We look for the biaxial strain in the (001) plane at which MgO (rock salt) has a density of 3.460 g/cm³ (to within 0.004 g/cm³), using vdW-DF-cx in SIESTA. Runs can be performed at -1.5, -1, -0.5 and 0 %, but not at any intermediate setting.

The first calculation, at -1.5 %, yields 3.541 g/cm³. Given that stretching a crystal usually lowers its density, we step from a result that is too high to -0.5 %. There we find 3.486 g/cm³. Drawing a straight line through the latest two points puts the target near -0.03 %. At 0 %, the closest setting, the result is 3.460 g/cm³. The result falls within the tolerance, and no further runs are needed.